Which of the crystals of space group I-4m2 has the wanted maximum zone-centre phonon frequency without LO shift

This exercise looks for a maximum zone-centre phonon frequency without LO shift of 432.51 cm⁻¹, within 30.00 cm⁻¹, among 15 crystals of space group I-4m2. Candidates are run one after the other with PBEsol in VASP.

The table below lists the volume per atom of each candidate from earlier calculations.

\begin{tabular}{lr}
\hline
candidate & volume per atom (Å³) \\
\hline
MgGaIn2 & 21.997 \\
Ga2InB2As5 & 19.679 \\
YTaO4 & 14.589 \\
In3SbAs2 & 30.335 \\
B3AsN2 & 8.116 \\
MgHg2S3 & 24.446 \\
Ga2CuSbS2 & 21.560 \\
Ga2InSbP2 & 24.529 \\
Y2H2C & 21.018 \\
HfNiRuSi2 & 14.108 \\
Ga2InSb3 & 30.538 \\
Ga3As2P & 21.798 \\
GaIn2P3 & 23.541 \\
LiZnInS2 & 19.565 \\
NaLu2AgO4 & 12.895 \\
\hline
\end{tabular}

Earlier results for crystals of space group I-4m2 suggest a rule. Those with a larger volume per atom mostly show a lower maximum zone-centre phonon frequency without LO shift, and this steers the choice.

1. Starting with YTaO4, we get 707.65 cm⁻¹.
2. The value is too high. LiZnInS2, with a larger volume per atom of 19.565 Å³, comes next and gives 436.32 cm⁻¹.

The search ends with this crystal, which meets the target after two runs.